## Finding the pressure that gives TiWN2 (R-3m) its desired Fermi velocity

The aim here is to find the pressure at which TiWN2 (R-3m) attains a Fermi velocity of 6.10 ×10⁵ m/s, to within 0.01 ×10⁵ m/s. The answer comes from calculations with LDA, run in VASP 6.6.1. Relaxation of the crystal structures preceded these calculations and was carried out with PBEsol. Calculations are available only at the following settings: 0, 1.5, 3 and 6 GPa.

Starting at 6 GPa gives a value of 6.16 ×10⁵ m/s.

Since the first run already used an extreme setting and its result came out too high, there was no choice about the direction of the next step. That step was 3 GPa, with a result of 6.10 ×10⁵ m/s.

That is close enough to the target of 6.10 ×10⁵ m/s, so the search stops after two runs.